**Reaching a target minimum optical phonon frequency in MgTe (NiAs type) through the biaxial strain in the (10-10) plane**

The question is at which biaxial strain in the (10-10) plane the minimum optical phonon frequency of MgTe (NiAs type) reaches 96.98 cm⁻¹, within 0.60 cm⁻¹. I answered it with PBEsol calculations in VASP 6.6.1. Only -2, -1, 0, +1 and +2 % are available as settings for the runs.

The first run is at 0 % and gives 94.09 cm⁻¹. That is too low, and one run does not show which way to go, so the second run is at −2 %. It gives 99.30 cm⁻¹. From the last two runs, a linear estimate lands at about −1.1 %. At −1 %, the closest setting available, the result is 96.70 cm⁻¹. This is close enough to 96.98 cm⁻¹, and the search ends after three runs.